Using PBEsol in VASP, we calculate the formation energy of 8 crystals that contain zinc one at a time until one comes to -1.08 eV/atom, within 0.06 eV/atom. For each candidate, the mean nearest-neighbour distance is available from previous calculations and is listed below.

```
candidate,mean nearest-neighbour distance (Å)
ZnBi2 (P6/mmm),3.169
ZnBeCdTe3 (P3m1),2.562
ScZn2Ge2 (I4/mmm),2.600
Mg3MnZnCdO6 (Cm),1.992
K4ZnP2 (R-3m),2.811
ZnGa2In2CdO8 (Pm),2.007
Zn4Se3S (Pm-3m),2.609
MgZn2CdTe4 (Pm),2.672
```

To choose the next candidate, we rely on a trend seen in earlier results for crystals that contain zinc: a larger mean nearest-neighbour distance mostly comes with a higher formation energy.

1. ScZn2Ge2 goes first, with a formation energy of -0.24 eV/atom.
2. Too high, so we move to a smaller mean nearest-neighbour distance and try ZnGa2In2CdO8 (2.007 Å). Its result is -1.66 eV/atom.
3. Since this falls short, the next candidate should have a larger mean nearest-neighbour distance. We take ZnBeCdTe3, with 2.562 Å, and get -0.32 eV/atom.

The results so far and the rule that guided the search indicate that the crystal we are after should have a mean nearest-neighbour distance between 2.007 Å and 2.562 Å. None of the untried candidates falls in that range, so the search ends here without a match. The closest result was that of ZnGa2In2CdO8, at -1.66 eV/atom.